## Screening crystals that contain nitrogen by effective electron mass

Target: effective electron mass of 0.296 mₑ ± 0.010 mₑ among 10 crystals that contain nitrogen. Candidates are calculated one by one with LDA in VASP 6.6.1. The table lists the minimum direct gap of each candidate, taken from earlier calculations.

```
candidate	structure	minimum direct gap (eV)
ScInN2	I4_1/amd	1.9
TiZnN2	I-42d	2.5
AlIn5N6	P31m	0.4
SrMg2N2	P-3m1	2.0
Sc2GaIn2N5	R3m	2.0
Al5InN6	R3	3.1
YGa5N6	P3m1	1.8
ScAlN2	Cm	2.3
Al3P3N8	P-6	0.4
YScInN3	C2/m	0.9
```

Earlier results for crystals that contain nitrogen show that those with a larger minimum direct gap mostly have a larger effective electron mass. This guides the choice of the next candidate.

1. Run 1, SrMg2N2: 0.508 mₑ.
2. Above target. Next is YScInN3, with a smaller minimum direct gap of 0.9 eV: 0.291 mₑ.

This crystal meets the target within the tolerance. The search stops here.